Which of 12 crystals that contain tantalum has a mean nearest-neighbour distance of 2.14 Å, within 0.03 Å? To find out, I calculated the mean nearest-neighbour distance with PBE in GPAW 26.7.0 for one candidate after another. For all candidates the mean atomic mass was known beforehand, as listed here.

| candidate | structure | mean atomic mass (u) |
|---|---|---|
| TiTaGe2 | P4mm | 93.52 |
| TaNbW2 | C2/c | 160.38 |
| TaMnMoP3 | R3 | 70.79 |
| Ti4TaAlGa4 | C2/m | 67.83 |
| Ta3Nb | Cmmm | 158.94 |
| Ta2V3Si | P6_3/mmc | 90.47 |
| LaCeTa2Se2 | P4mm | 133.15 |
| KLiTa2O6 | R32 | 50.39 |
| TaWSi2Ge2 | C2/m | 94.37 |
| Ta2NbC3 | C2/m | 81.81 |
| LuTaPb2O6 | R3 | 86.63 |
| TaNbCN | Cm | 74.97 |

Among crystals that contain tantalum, the earlier calculations mostly pair a higher mean atomic mass with a larger mean nearest-neighbour distance. I applied this rule only to crystals that contain tantalum when choosing the next candidate.

First I calculated TaNbW2 and got 2.79 Å. The result was above the target, so the next run was LuTaPb2O6, with its lower mean atomic mass of 86.63 u. It gave 2.12 Å. With this result within the tolerance, the search is over after two runs, and this is the crystal I was after.